At which shear strain between [110] and [001] does the band gap of ZnTe (zinc blende) reach 1.207 eV, within 0.008 eV? Calculations with PBEsol in Quantum ESPRESSO 7.5 answer this. Runs could be performed at 0, +1.12, +2.25 and +3.38 % and at no other settings.

The search begins at 0 %, which gives 1.259 eV. With the first run placed at the extreme end of the range and its result too high, the search could only move in one direction. +1.12 % was therefore tried next, giving 1.222 eV. Further along, at +2.25 %, the value becomes 1.181 eV, the previous step having been too short. No setting met the target. The neighbouring settings +1.12 % and +2.25 % bracket the target of 1.207 eV, but neither result falls within the tolerance. The closer of the two is +1.12 %, with 1.222 eV, and a straight line between the two results reaches the target at about +1.5 %.